The aim is to identify, among 8 crystals that contain oxygen, a crystal whose mean nearest-neighbour distance is 2.22 Å to within 0.01 Å. Candidates are calculated one after another with AM05 using Quantum ESPRESSO.

The following table gives the known mean atomic mass for all candidates.

```
candidate           mean atomic mass (u)
NaAlO2 (R-3m)                       20.5
RbLaO2 (R-3m)                       64.1
Cs2TaNbO6 (P4/mmm)                  63.6
InHgO (P4/mmm)                     110.5
HfSiO4 (Cmmm)                       45.1
SrMgMoPbO6 (I-4)                    51.1
La2LuYO6 (P3m1)                     63.8
PbO2 (Pa-3)                         79.7
```

Among crystals that contain oxygen, a higher mean atomic mass has mostly gone with a larger mean nearest-neighbour distance in earlier results, and the search uses this as a guide. For SrMgMoPbO6, the first crystal calculated, the mean nearest-neighbour distance is 2.07 Å. This result is too low. A crystal with a higher mean atomic mass is therefore next. This is RbLaO2, with a mean atomic mass of 64.1 u. It gives 2.59 Å. A linear estimate from the last two results places the target near a mean atomic mass of 54.9 u. The closest remaining candidate is Cs2TaNbO6, at 63.6 u, which yields 2.22 Å. This crystal is the one that was sought, and the search ends here.